This experiment determines, with Stillinger-Weber in LAMMPS, the biaxial strain in the (0001) plane at which ZnHgSe2 (P3m1) has a density within 0.009 g/cm³ of 6.834 g/cm³. The protocol allows calculations at -0.8, 0, +0.8 and +1.6 % and at no intermediate or further settings.

At 0 % the first result is 6.960 g/cm³. At this stage the result is too high, and stretching a crystal usually lowers its density. Setting +0.8 % is therefore run next. It gives 6.899 g/cm³. A straight line through the last two runs reaches the target at about +1.65 %. The nearest available setting is +1.6 %, which gives 6.840 g/cm³. This is within the tolerance, and the search ends.

All calculations performed are summarised in the following table, in chronological order.

```
strain (%)	density (g/cm³)
0	6.960
0.8	6.899
1.6	6.840
```